Screening crystals that contain tellurium for a prescribed Grüneisen parameter

Which of the 11 crystals that contain tellurium has a Grüneisen parameter of 1.17? A result within 0.05 is accepted, and the Grüneisen parameter is obtained for each candidate separately from r2SCAN calculations in VASP 6.6.1. Earlier calculations give the formation energy of the candidates, which is tabulated below.

```
candidate     structure  formation energy (eV/atom)
Cd2TeSe           I-42d                     -0.6509
CdTe        zinc blende                     -0.5636
ScInTe2            R-3m                     -1.0043
Mg2TeSe           I-42d                     -1.2523
Mg4Te3Se          P-43m                     -1.1461
TlAgTe             Pnma                     -0.2639
MgTe        zinc blende                     -1.0576
HgTe        zinc blende                     -0.1944
Cu2HgSiTe4        I-42m                     -0.1537
Mg4TeSe3          P-43m                     -1.3491
Be2TeSe           I-42d                     -0.6754
```

Among crystals that contain tellurium, a higher formation energy has mostly been found to go with a larger Grüneisen parameter. The choice of candidates is guided accordingly.

The first candidate is Cd2TeSe, and its Grüneisen parameter is found to be 0.51.

As the result is too low, Cu2HgSiTe4 is taken next, its formation energy of -0.1537 eV/atom being higher. The calculation gives 1.15.

This result is within the tolerance of the target, so the search among the crystals is complete.